## Finding the shear strain between [1-100] and [0001] that gives Sb2Te3 (R-3m) a target mean nearest-neighbour distance

We looked for the shear strain between [1-100] and [0001] that brings the mean nearest-neighbour distance of Sb2Te3 (R-3m) to 3.024 Å (tolerance 0.001 Å), calculating with PBEsol+D3(BJ) in SIESTA. Calculations can only be run at the following settings: 0, +1.12, +2.25 and +3.38 %.

Starting at +2.25 %, we obtain 3.019 Å. That is too low, and one run does not show which way to go, so we tried +3.38 % next, which gives 3.014 Å. Drawing a straight line through the last two results suggests about +1.1 %. The nearest setting we can use is +1.12 %, giving 3.024 Å. That is within the tolerance of the target, so the search stops here.

For reference, the table below gives every run in the order it was made.

```
strain (%)	mean nearest-neighbour distance (Å)
2.25	3.019
3.38	3.014
1.12	3.024
```